Goal: a band gap of 1.62 eV, within 0.10 eV. Candidates: 11 crystals that contain lanthanum. Method: LDA in Quantum ESPRESSO, one candidate per run. These calculations start from structures relaxed with r2SCAN. Each candidate has a known mean atomic mass, as follows:

\begin{tabular}{lrr}
\hline
candidate & structure & mean atomic mass (u) \\
\hline
La2BeSb2Te & P-6m2 & 110 \\
LaIr5 & P6/mmm & 183 \\
LaYCu2Sb4 & P4mm & 105 \\
La2HSe2F & P-6m2 & 76 \\
LaBr3 & P6\_3/m & 95 \\
La2BeSb2S & P-6m2 & 94 \\
La2BeSb2Se & P-6m2 & 102 \\
Ba2LaAu3O7 & Pmmm & 86 \\
La2YAlO6 & R-3 & 49 \\
La3InN & Pm-3m & 109 \\
La3Y3Ta2O14 & Pm & 58 \\
\hline
\end{tabular}

Among crystals that contain lanthanum, earlier results link mean atomic mass and band gap: those with a higher mean atomic mass mostly have a smaller band gap. This helps us pick.

We calculate La2BeSb2S first. It gives 0.18 eV. The result is below the target. Next: a crystal with a lower mean atomic mass, namely La3Y3Ta2O14 (58 u). Result: 3.52 eV. A straight line through the last two results reaches the target at a mean atomic mass near 78 u. The closest candidate still left is La2HSe2F (76 u), which gives 1.66 eV. This is the crystal we wanted. It took three runs.